Using PBE+D3(BJ) in Quantum ESPRESSO, we search for the biaxial strain in the (0001) plane at which the density of MgH2O2 (P-3m1) equals 2.34 g/cm³ to within 0.01 g/cm³. The only settings at which we can run the calculation are 0, +1, +2 and +3 %.

The search opens with a run at 0 %, which gives 2.45 g/cm³. So far the result is too high. Physics tells us that stretching a crystal usually lowers its density, and following that hint we move to +1 %, where the value comes out at 2.41 g/cm³. If we draw a straight line through the last two results, it meets the target at roughly +2.8 %. We therefore run at +3 %, the closest setting available, and obtain 2.34 g/cm³. The target is met at +3 % with 2.34 g/cm³, and the search has taken three runs.